At what biaxial strain in its plane does the electron affinity of GeP (single layer) reach 3.94 eV, within 0.02 eV? Calculations with PBEsol in VASP answer this. Each run must use one of the listed settings. These are -2.4, -1.2, 0, +1.2 and +2.4 %.

The search begins at 0 %, with a result of 4.02 eV.

Too high, then. With one run, the direction is not yet clear. We try +2.4 % next and get 4.19 eV.

The linear estimate from the last two runs is -1.1 %. Nearest to that is -1.2 %, which gives 3.94 eV.

The result matches 3.94 eV within the tolerance. We stop here.